Goal: find the pressure at which the mean nearest-neighbour distance of YOF (R-3m) reaches 2.278 Å, within 0.003 Å. Calculations with SevenNet-0 in SevenNet 0.13.0. The available settings are 0, 2.5, 5 and 10 GPa, and no others can be run.

The first calculation, at 0 GPa, returns 2.341 Å. Current result: too high. Because pressure usually brings the atoms closer together, 2.5 GPa is the setting to try next. The run gives 2.321 Å. Drawing a line through the last two results gives about 7.9 GPa. At 10 GPa the result is 2.277 Å. This result is close enough to 2.278 Å, and the search ends.

The table gives all runs described here, in chronological order.

| pressure (GPa) | mean nearest-neighbour distance (Å) |
|---|---|
| 0 | 2.341 |
| 2.5 | 2.321 |
| 10 | 2.277 |